**Candidates among crystals that contain aluminium with a prescribed longitudinal speed of sound**

Here the aim was a longitudinal speed of sound of 4.37 km/s, within 0.10 km/s, among 16 crystals that contain aluminium. Each candidate was calculated in turn at the PBEsol level in VASP 6.6.1.

Known values of the mean atomic mass for all candidates are given in the following table.

| candidate | structure | mean atomic mass (u) |
|---|---|---|
| AlGaIn2Sb4 | Amm2 | 101.67 |
| Al3Co2Ir | P4/mmm | 65.17 |
| AlNO4 | I-4 | 17.50 |
| AlGa4As2P3 | R3m | 54.86 |
| Al3BAs4 | R3m | 48.93 |
| Al3NiRhIr | P4mm | 72.46 |
| TiAl2 | Cmcm | 33.94 |
| AlGaIn2Bi2As2 | Pmm2 | 111.77 |
| Al4AsP3 | Amm2 | 34.47 |
| Al3BiSbAs | P3m1 | 81.10 |
| Sc2AlIn3N6 | C2/m | 45.45 |
| BaAlGeH | P3m1 | 59.49 |
| Al3CoIr2 | P-3m1 | 87.39 |
| Al3CoCu | P3m1 | 40.69 |
| YAlO3 | P3m1 | 32.78 |
| Al4NiIr2Ru | Pmmm | 81.52 |

In earlier results for crystals that contain aluminium, those with a higher mean atomic mass were mostly found to have a lower longitudinal speed of sound, and the candidates were selected accordingly. For Al3BAs4, the first candidate, the calculated longitudinal speed of sound is 5.91 km/s. With the value above the target, we turned to Al3BiSbAs, whose mean atomic mass is higher at 81.10 u, giving 4.34 km/s. Accordingly, this is the crystal being sought, found after two runs.